The question addressed here is which of 15 crystals that contain lead has an elastic constant C33 of 203 GPa, within 10 GPa. The elastic constant C33 is calculated with PBEsol in Quantum ESPRESSO 7.5, one candidate at a time. Earlier calculations provide the mean nearest-neighbour distance for each candidate, as given in the following table.

```
candidate  structure  mean nearest-neighbour distance (Å)
BaHf2PbO6     P4/mmm                                 2.23
PbAs2O6        P-31m                                 1.93
CsPbBrCl2     P4/mmm                                 3.07
BaPb2S3        P-3m1                                 3.01
SiGe2Pb        P-4m2                                 2.51
Pb2HN           R-3m                                 2.54
MoPbO4        I4_1/a                                 1.91
TiPbS3          P4mm                                 2.39
Pb6SeS5        P-3m1                                 2.96
TaAlPb2O6     P4/mmm                                 2.08
RhPb          P6/mmm                                 2.77
Ba2TiPbO6       P4mm                                 2.14
Al2PbTe4        I422                                 2.75
Si3PbC4         P3m1                                 1.91
CdPb2S3        P-3m1                                 2.83
```

Within crystals that contain lead, earlier results show a lower elastic constant C33 mostly accompanying a larger mean nearest-neighbour distance, which guides the selection.

For BaHf2PbO6, the first candidate, the calculated elastic constant C33 is 358 GPa. Since the value is too high, a candidate with a larger mean nearest-neighbour distance follows, namely RhPb with 2.77 Å. The calculation gives 235 GPa. A straight line through the last two results puts the target at a mean nearest-neighbour distance of about 2.91 Å. Pb6SeS5 comes nearest among those left, at 2.96 Å. It gives 85 GPa. A straight line through the last two results puts the target at a mean nearest-neighbour distance of about 2.81 Å. Of those left, CdPb2S3 comes nearest (2.83 Å), and it gives 96 GPa. The search ends here without a match. Taken together with the guiding rule, the results so far place the mean nearest-neighbour distance of the wanted crystal between 2.77 Å and 2.83 Å, yet none of the untried candidates falls in this interval. The closest result, obtained after four runs, was that of RhPb, at 235 GPa.